Among 8 elemental crystals, we look for a maximum zone-centre phonon frequency without LO shift of 481.9 cm⁻¹, to within 20.0 cm⁻¹, running rSCAN in VASP for one candidate after another. From earlier calculations, each candidate has a known mean nearest-neighbour distance:

| candidate | structure | mean nearest-neighbour distance (Å) |
|---|---|---|
| S | P3_121 | 2.0591 |
| Si | diamond | 2.3535 |
| Pb | hcp | 3.4753 |
| Cd | hcp | 2.9936 |
| Sn | diamond | 2.8458 |
| Mg | hcp | 3.1623 |
| Te | P3_121 | 2.8357 |
| Ge | diamond | 2.4628 |

Earlier results for elemental crystals show that those with a larger mean nearest-neighbour distance mostly have a lower maximum zone-centre phonon frequency without LO shift. This guides the choice.

First up: Sn, with a maximum zone-centre phonon frequency without LO shift of 188.9 cm⁻¹. Since the result falls short of the target, S follows, with a smaller mean nearest-neighbour distance of 2.0591 Å, and yields 491.2 cm⁻¹. Target reached: S gives 491.2 cm⁻¹, close enough to 481.9 cm⁻¹, after two runs in all.